**The share of Sb replaced by Ge needed for a given gap between filled and empty levels of Sb2Se3 (sheet)**

The question here is at which share of Sb replaced by Ge the gap between filled and empty levels of Sb2Se3 (sheet) reaches 0.082 eV, within 0.020 eV. Calculations with PW91 in SIESTA 5.4.2 answer it. For the crystal structures, a relaxation with another method, PBE, was done first. Since the calculations can only be done at 0, 4.17, 6.25 and 12.5 %, the question really comes down to which of these settings gets closest.

At 12.5 %, the starting point, the result is 0.000 eV. Starting at an extreme setting has a useful consequence here: the value was too low, so every remaining candidate lies on the same side. The next run used 6.25 % and returned 0.092 eV. That is within the tolerance, so the search stops here. To hit 0.082 eV exactly, interpolation between the runs suggests a setting near 6.93 %.